This memo tracks a search: for TaNbAg2O6 (R3), what biaxial strain in the (0001) plane brings the strain normal to the plane to 2.3 % within 0.2 %? Each run uses PET-OMat-S+D3(BJ) in UPET 0.3.1. For this study, runs are limited to -2, -1, +1 and +2 %, with nothing in between.

At +2 %, the first result is -2.0 %. So far the result is too low. We know that a crystal that is stretched in a plane usually gets thinner across it, so that points to -1 % as the next setting. It gives 1.1 %. A linear estimate from the last two points puts the target near -2.2 %, so we run the closest setting, -2 %, and get 2.2 %. Close enough to the target of 2.3 %, so we are done after three runs.